At what biaxial strain in the (001) plane does Ba2SnPbO6 (Fm-3m) attain a density of 7.02 g/cm³, to within 0.02 g/cm³? Calculations with PBE in CP2K 2026.2 are used to answer this. Calculations are available only at the following settings: -2, -1, 0, +1 and +2 %.

A first calculation is made at 0 % and returns 7.24 g/cm³. The result up to this point is too high. Given that stretching a crystal usually lowers its density, the setting +2 % is examined next. It gives 7.02 g/cm³. This agrees with the target of 7.02 g/cm³ within the tolerance, and the search ends after two runs.